In this section, the biaxial strain in the (010) plane was sought at which the density of W3MoS8 (Pmm2) reached 7.582 g/cm³ to within 0.020 g/cm³. The runs were made with GFN1-xTB in tblite 0.8.0. Only the settings -3.6, -2.4, -1.2 and 0 % were open to calculation.

The value obtained in the first run, at 0 %, was 7.290 g/cm³.
So far the result had been too low. It is known that stretching a crystal usually lowers its density. The search therefore moved to -2.4 %, and this gave 7.592 g/cm³.
The result was therefore close enough to the target of 7.582 g/cm³, and no further runs were made.